At what biaxial strain in the (110) plane does TaVTe8 (P422) have a volume per atom of 32.520 Å³, within 0.090 Å³? This is determined by calculation, using SevenNet-l3i5 in SevenNet 0.13.0. For this study, calculations are possible at 0, +1.2, +2.4 and +3.6 % and at no other setting.

Starting at 0 %, the value obtained is 30.761 Å³. With the current result too low, the search moves to +1.2 %, because stretching a crystal usually gives it more volume. The new value is 31.280 Å³. A straight line through the last two runs suggests +4.1 %. The nearest setting that can be used is +3.6 %, giving 32.482 Å³. This meets the target of 32.520 Å³ within tolerance. The search is complete after three runs.